For Hf4Al6CuAu (C2/m), we vary the biaxial strain in the (001) plane until the volume per atom matches 16.720 Å³ within 0.020 Å³. All runs use PBEsol in VASP. The available settings are limited to -0.5, 0, +0.5 and +1 %.

Our starting point is 0 %, with a result of 16.612 Å³. The current value is too low. Since stretching a crystal usually gives it more volume, the next run uses +0.5 % and gives 16.731 Å³. This satisfies the tolerance, and the search concludes. By interpolation, the value would equal 16.720 Å³ at approximately +0.454 %.